At which pressure does the lattice parameter a of Mg2Zn5O7 (R3m) reach 3.140 Å, within 0.004 Å? Calculations with LDA in CP2K 2026.2 answer this. Runs can be performed at 0, 4, 8, 12 and 16 GPa and at no other setting.

At 0 GPa, the first result is 3.204 Å. The current value is too high. It is known that pressure usually shortens the lattice parameters, so the search moves to 8 GPa and obtains 3.153 Å. The change went the right way but not far enough. At 12 GPa, further on, the result is 3.131 Å. The search ends without a match. Settings 8 GPa and 12 GPa are neighbours whose results bracket 3.140 Å, yet both fall outside the tolerance. Closest is 12 GPa, at 3.131 Å, and a straight line between the two results meets the target near 10.4 GPa.